## Which of the crystals that contain tungsten reaches the wanted density

This search goes through 11 crystals that contain tungsten until one reaches a density of 5.95 g/cm³ within 0.30 g/cm³. Calculations use PET-OMat-S in UPET, one candidate at a time.

The mean atomic mass is available for each candidate beforehand:

| candidate | structure | mean atomic mass (u) |
|---|---|---|
| NbWCN | Pmm2 | 75.7 |
| K2WSnO6 | P4/mmm | 47.7 |
| NbPdW2Si5 | Cm | 78.6 |
| HfV2WN2 | P4mm | 82.0 |
| Cu2PtW | P4/mmm | 126.5 |
| WSi2 | P6_422 | 80.0 |
| WB | I4_1/amd | 97.3 |
| W3Mo5N8 | Cm | 71.5 |
| TiRu2WN2 | P4mm | 77.0 |
| Ta5W3 | Cmm2 | 182.0 |
| W3C | Pnma | 140.9 |

For crystals that contain tungsten, earlier results link a higher mean atomic mass to a higher density in most cases. This trend guides which candidate is tried next. For TiRu2WN2, the first candidate, the calculated density is 10.60 g/cm³. Too high. The next candidate, K2WSnO6, has a lower mean atomic mass of 47.7 u and gives 5.88 g/cm³. This is the crystal the search was looking for.